Here we search for the biaxial strain in the (001) plane that gives LiInO2 (I4_1/amd) a minimum direct gap of 4.13 eV, to within 0.01 eV. The calculations are done with HSE06@PBE, using GPAW. The crystal structures used here were relaxed beforehand with a different method, PBEsol. We cannot choose any setting we like here. The only ones we can run are -2.4, -1.2, 0, +1.2 and +2.4 %.

To start, we run the calculation at 0 %. It gives 4.03 eV. We are too low so far. A single run does not show which way to go, so a second run at +2.4 % is needed. It gives 3.92 eV. The last two runs define a straight line, and that line reaches the target near -2.2 %. The closest setting on offer is -2.4 %. It gives 4.13 eV. We have reached 4.13 eV within the tolerance, and the search ends here.